**Searching crystals of four elements for a target mean nearest-neighbour distance**

Goal: among 10 crystals of four elements, one with a mean nearest-neighbour distance of 2.260 Å, within 0.020 Å. Candidates run one by one with r2SCAN in the unnamed code. Candidates and their known mean atomic mass:

| candidate | mean atomic mass (u) |
|---|---|
| Al7Sb2As4P (R3m) | 55 |
| Hf2TiC2N (P-3m1) | 74 |
| TiAl2Mo3C2 (P3m1) | 52 |
| Ga2AgAsSe2 (I-4m2) | 80 |
| HfNbVN3 (I4mm) | 61 |
| MnCdTeSe (Cm) | 93 |
| Al3Ga5As4P4 (Cm) | 53 |
| LaSc2AlO6 (R3) | 35 |
| CdPbSeS (P4/mmm) | 108 |
| AlGa2In3P6 (P31m) | 58 |

In earlier results for crystals of four elements, the mean nearest-neighbour distance is mostly larger when the mean atomic mass is higher. This is used to pick candidates.

Start with MnCdTeSe. Its mean nearest-neighbour distance is 2.608 Å. This is too high, so a crystal with a lower mean atomic mass is taken next: HfNbVN3, whose mean atomic mass is 61 u. It gives 2.107 Å. Linear estimate from the last two results: mean atomic mass about 71 u. Closest remaining is Hf2TiC2N, at 74 u, giving 2.244 Å. It is within tolerance, so this is the crystal sought.